We look for an electron affinity of 2.2 eV, within 0.1 eV, among 15 films that contain lead. Each candidate is calculated separately. The method is PBE0@PBE, the program GPAW. Before these calculations, all structures had been relaxed with PBEsol. The table shows the band gap for each candidate. These values come from earlier calculations.

| candidate | crystal structure | film | band gap (eV) |
|---|---|---|---|
| WPbO4(001) | I4_1/a | 9.0 Å | 5.1 |
| BaPbH2Cl2(100) | – | 9 Å, Pb at the surface | 3.6 |
| Pb3SeS2(110) | I4/mmm | 6.0 Å | 2.6 |
| Ca2PbF6(10-10) | P-3m1 | 6.8 Å | 6.8 |
| Ge2SnPb3Te6(110) | – | 10 Å, Ge at the surface | 1.3 |
| Ba2PbO4(001) | I4/mmm | 13.3 Å | 3.4 |
| Pb4TeSe2S(100) | C2/m | 14.2 Å | 2.1 |
| Pb3Te2Se(10-10) | P-3m1 | 15.5 Å | 1.5 |
| CaPbTe2(11-20) | R-3m | 6.8 Å | 1.6 |
| PbF2(010) | Pnma | 9.6 Å | 6.3 |
| SnPbSeS(11-20) | R3m | 6.3 Å | 1.3 |
| Pb3TeSe2(110) | I4/mmm | 12.5 Å | 1.8 |
| PbTe(110) | rock salt | 13.6 Å | 1.8 |
| Pb2SeS(110) | P4/mmm | 6.0 Å | 2.6 |
| CdPbS2(10-10) | R-3m | 3.5 Å | 2.0 |

Earlier results for films that contain lead show a pattern. Those with a larger band gap mostly have a smaller electron affinity. We use this to choose the next candidate.

We start with Pb3SeS2(110). The result is 2.4 eV. The result is too high. A crystal with a larger band gap should help. We choose Ba2PbO4(001), at 3.4 eV, and get 2.1 eV. This is the crystal we want. It took two runs to find it.